Which pressure brings the minimum direct gap of GaHgCl4 (P-1) to a set value

The question is which pressure gives GaHgCl4 (P-1) a minimum direct gap of 4.868 eV, to within 0.020 eV, and it is answered by G0W0@r2SCAN calculations in VASP 6.6.1. All structures had been relaxed with HSE06+D3 before the properties were calculated with a different method. Here the available settings are 0, 1, 2 and 4 GPa, and results exist for no others.

A first calculation at 0 GPa yields 5.371 eV.

We started at one end of the available settings, and the value there is too high. Only the settings on the opposite side can help, so the next run uses 1 GPa and yields 5.207 eV.

Taking the last two runs as points on a straight line puts the target at roughly 3.1 GPa. Running at 4 GPa, as near to that as the settings allow, gives 4.879 eV.

With this result inside the tolerance, the search is finished.